For 15 crystals that contain aluminium, the band gap is computed one by one with HSE06+D3(BJ)-ATM using the unnamed code, until a value of 1.7 eV within 0.1 eV is found. The calculations were performed on structures previously relaxed at the PBE level. The mean atomic mass of each candidate is already known and is listed below.

\begin{tabular}{lrr}
\hline
candidate & structure & mean atomic mass (u) \\
\hline
AlInO3 & R3m & 38.0 \\
AlGaIn5N7 & R3m & 54.9 \\
Al4SbAs2P & P-42m & 51.3 \\
AlGa4In3N8 & Pm & 47.6 \\
Sc3Al2N5 & Immm & 25.9 \\
AlCuO2 & P6\_3/mmc & 30.6 \\
Al2CuAuO4 & P-6m2 & 47.3 \\
Mg2Al3InO8 & Cm & 26.6 \\
Y2AlGa2InN6 & P1 & 45.3 \\
Y2ScAlN4 & R-3m & 38.2 \\
AlIn3As2P2 & Amm2 & 72.9 \\
Al2Ga2SbAs2P & P2 & 62.0 \\
Al2TlCuO4 & P-6m2 & 48.2 \\
AlGa6N7 & C2/m & 38.8 \\
ScAl2InCd2O8 & Pm & 40.5 \\
\hline
\end{tabular}

The choice is guided by earlier results for crystals that contain aluminium, in which the band gap is mostly smaller where the mean atomic mass is higher.

For Al2Ga2SbAs2P, the first candidate, a band gap of 1.1 eV is calculated. Too low a value calls for a lower mean atomic mass, and Al4SbAs2P, with 51.3 u, is calculated next, yielding 1.2 eV. Since the result is too low, a lower mean atomic mass is required. The candidate Y2AlGa2InN6 (45.3 u) gives 3.2 eV. A straight line through the last two results puts the target at a mean atomic mass of about 49.8 u. Of the remaining candidates, Al2TlCuO4 comes nearest (48.2 u) and gives 0.0 eV. By a straight line through the last two points, the target lies near a mean atomic mass of 46.7 u. Al2CuAuO4, with 47.3 u, comes closest and gives 2.2 eV. Since the result is too high, a higher mean atomic mass is required. The candidate AlGa4In3N8 (47.6 u) gives 1.7 eV. The crystal looked for is thus identified, its result matching the target of 1.7 eV.